To settle which thickness of a film with (100) faces yields an electron affinity of 4.87 eV for GaTlSe2 (I4/mcm), within 0.02 eV, a series of WC calculations was run in GPAW. Before these calculations, the crystal structures had been relaxed with a different method, r2SCAN. Runs are available at 4, 8, 11.9 and 15.9 Å and at no other settings.

Starting at 15.9 Å, the calculation returns 4.99 eV. The search began at the edge of the range, where the result turned out too high. That narrowed the options to settings on one side only, and the following run, with 11.9 Å, gives 4.94 eV. Since the last step was on course but too small, the next run is placed further along, at 4 Å, and yields 4.57 eV. Since the results at 4 Å and 11.9 Å bracket the target, the search moves to 8 Å, in between them, and obtains 4.87 eV. That falls inside the tolerance, which brings the search to a close.